We search 10 crystals that contain lithium for one with an effective hole mass of 0.856 mₑ, within 0.050 mₑ, computing candidates one by one with LDA in SIESTA 5.4.2.

Earlier calculations give the minimum direct gap of each candidate, listed below.

| candidate | structure | minimum direct gap (eV) |
|---|---|---|
| Li2As3 | C2/m | 0.48 |
| NaLi5Sb2 | P3m1 | 1.52 |
| Li3TaS4 | P-43m | 3.36 |
| NaLi5Bi2 | P3m1 | 0.67 |
| NaLi5As2 | P3m1 | 1.39 |
| Li4PCl | R-3m | 0.58 |
| CaLi6Cl8 | Fm-3m | 6.17 |
| LiHO | P4/nmm | 4.18 |
| LiSi2N3 | Cmc2_1 | 5.51 |
| Li2TaNbO6 | R-3 | 2.95 |

For crystals that contain lithium, earlier results mostly pair a larger minimum direct gap with a larger effective hole mass. Candidates are picked with this in mind. First up is LiSi2N3: 2.529 mₑ. With the result too high, we turn to NaLi5Bi2, which has a smaller minimum direct gap (0.67 eV). Result: 0.219 mₑ. The linear estimate from the last two results is a minimum direct gap of about 2.00 eV. NaLi5Sb2, with 1.52 eV, is nearest among those left and gives 0.447 mₑ. A linear estimate based on the last two results gives a minimum direct gap of about 3.04 eV. Of the remaining crystals, Li2TaNbO6 is closest at 2.95 eV, and its result is 1.579 mₑ. After four runs, no untried candidate has a minimum direct gap between 1.52 eV and 2.95 eV, which is the range where the results and the search rule place the wanted crystal. Closest was NaLi5Sb2, with 0.447 mₑ.